For BiSbTe2Se (C2/m), which biaxial strain in the (100) plane gives a density of 7.035 g/cm³? A result within 0.020 g/cm³ counts. We find out with PBE+D3(BJ) in Quantum ESPRESSO 7.5. The calculations can be done at -3, -1.5, 0, +1.5 and +3 %. No other settings are available.

First run: at +1.5 %, we get 7.124 g/cm³. With the value too high, we look to what we know: stretching a crystal usually lowers its density. This points to +3 %, which gives 7.036 g/cm³. That falls within the tolerance. We are done after two runs.